## Adjusting pressure to reach a target density in InI (Cmcm)

Target for this search: a density of 6.512 g/cm³ for InI (Cmcm), within 0.030 g/cm³, set by choosing the pressure. The runs are done with PBEsol in Quantum ESPRESSO 7.5. For now, the runs are limited to the settings 0, 1, 2, 3 and 4 GPa.

The search begins at 0 GPa, which gives 5.816 g/cm³.

At present the value is too low. Physics tells us that pressure raises the density, so 1 GPa comes next. Its result is 6.057 g/cm³.

Next, 3 GPa is chosen as the setting nearest to 2.9 GPa, where a straight line through the last two runs meets the target. It gives 6.449 g/cm³.

That step went the right way but not far enough, so the next run is at 4 GPa. It gives 6.614 g/cm³.

No available setting gives a result within the tolerance. The target 6.512 g/cm³ falls between the results for 3 GPa and 4 GPa, two neighbours, and 3 GPa comes closest at 6.449 g/cm³. Interpolating in a straight line gives about 3.4 GPa.